Among 12 films with (110) faces, the workflow seeks one with an ionisation energy within 0.1 eV of 3.3 eV, calculating the ionisation energy with LDA in VASP 6.6.1 for one candidate at a time. Before these calculations, each structure was relaxed with PBE.

The band gap of every candidate is known from earlier calculations and is listed below.

| candidate | crystal structure | film | band gap (eV) |
|---|---|---|---|
| GeSe2(110) | I-42d | 15.0 Å | 1.33 |
| SiGeO4(110) | C222_1 | 5.1 Å | 3.95 |
| Ga2Ag2TeS3(110) | – | 8 Å, Te at the surface | 1.56 |
| AlN(110) | zinc blende | 12.4 Å | 2.64 |
| GeSn(110) | zinc blende | 11.0 Å, H-capped | 0.22 |
| CdPdO2(110) | Pmna | 7.0 Å | 0.34 |
| Ca3BN3(110) | P4/mmm | 5.1 Å | 0.87 |
| PbSnS2(110) | Pmc2_1 | 14.8 Å | 1.14 |
| K2SiBrF5(110) | – | 12 Å, Br at the surface | 1.41 |
| SnS(110) | Pnma | 3.8 Å | 0.93 |
| BN(110) | zinc blende | 7.7 Å | 2.32 |
| ZnSe2(110) | Pa-3 | 4.5 Å | 0.94 |

Earlier results for films with (110) faces indicate that those with a larger band gap mostly have a higher ionisation energy, and the search uses this.

Run 1: AlN(110), giving 5.9 eV. The result lies above the target, so the search moves to a smaller band gap. Ca3BN3(110), at 0.87 eV, gives 3.2 eV. This is the crystal being looked for. The search ends after two runs.